At which thickness of a film with (001) faces does the band gap of RbF (rock salt) reach 5.32 eV, within 0.01 eV? LDA calculations in FLEUR answer this. Runs are possible at 5.5, 8.2, 10.9 and 13.7 Å, and at no other setting.

We start at 5.5 Å and obtain 5.18 eV. The first run uses the extreme setting and gives a value that is too low. Only settings on one side remain, so the search moves to 8.2 Å, which gives 5.27 eV. Still short of the target, we step further to 10.9 Å, which returns 5.29 eV. The direction is right, the step too small. At 13.7 Å, further on, we obtain 5.32 eV. The result meets the target 5.32 eV within the tolerance, and we stop here after four runs.